Which of 12 crystals of space group C2/m has a band gap of 1.9 eV, within 0.2 eV? The band gap is calculated for one candidate at a time with HSE06 in the unnamed code. Structural relaxation preceded the calculations and was done with PBEsol. For each candidate, the table gives the known mean atomic mass.

| candidate | mean atomic mass (u) |
|---|---|
| Hf3CrN4 | 80 |
| Ag2CO3 | 46 |
| Li2CO3 | 12 |
| Cs2NbW2SbO12 | 58 |
| InCuSe2 | 84 |
| Ca2Mg4Te3S3 | 55 |
| CaMg2Hg3O6 | 66 |
| Ce3ZrO8 | 53 |
| CsCrCl3 | 58 |
| ZrSiO4 | 31 |
| CsCu3S2 | 65 |
| Na4AlGaNi2F14 | 26 |

Earlier results for crystals of space group C2/m show that those with a higher mean atomic mass mostly have a smaller band gap. This guides the choice of candidates.

First comes Hf3CrN4, whose band gap comes out as 0.0 eV. The next candidate, CsCu3S2, has a lower mean atomic mass (65 u), as the last result was too low. It gives 1.8 eV. That is close enough to 1.9 eV, so the search stops after two runs.